Search for the pressure that yields a specified entropy at 298 K in ScAs (rock salt)

Runs at different values of the pressure were performed with PET-OMAD-S in UPET in order to bring the entropy at 298 K of ScAs (rock salt) to 25.5 J/(K·mol of atoms), within 0.2 J/(K·mol of atoms). Runs can be carried out at 0, 5, 10 and 15 GPa and at no other settings.

At 0 GPa, a value of 30.1 J/(K·mol of atoms) is obtained.

With the first run placed at the extreme setting and its value too high, all remaining candidates lay on one side. Of these, 10 GPa was calculated next and yielded 26.7 J/(K·mol of atoms).

Assuming a linear dependence between the last two points, the target would be reached at about 13.5 GPa. At 15 GPa, the nearest setting available, 25.6 J/(K·mol of atoms) is obtained.

The result therefore agrees with the target of 25.5 J/(K·mol of atoms) within the tolerance, so no further runs were made. In total, three runs were required.